### Finding the biaxial strain in the (001) plane that gives SnO2 (rutile) the wanted volume per atom

To find the biaxial strain in the (001) plane that brings the volume per atom of SnO2 (rutile) to 11.975 Å³, within a tolerance of 0.020 Å³, a sequence of r2SCAN calculations was run with VASP. It should be kept in mind that the available settings are limited to -2.4, -1.6, -0.8 and 0 %.

The opening run is made at -1.6 % and returns 11.843 Å³.

The result so far was too low, and since stretching a crystal usually gives it more volume, the next run used -0.8 %, which gave 11.963 Å³.

Since this meets the target of 11.975 Å³ within the tolerance, the search ended here, having required two runs in all.